For C (diamond), a Debye temperature of 2258.8 K is targeted, with a tolerance of 2.0 K. The pressure is varied, and each setting is calculated with PBEsol in Quantum ESPRESSO 7.5. Runs could be carried out at 0, 4, 8 and 12 GPa and at no other setting.

At 4 GPa, the result is 2245.2 K. The result lies below the target. To find the direction, a second run follows at 8 GPa, giving 2259.4 K. The target was 2258.8 K, and this result lies within the tolerance. The search therefore ends. Interpolation between the calculated points gives about 7.83 GPa for exactly 2258.8 K.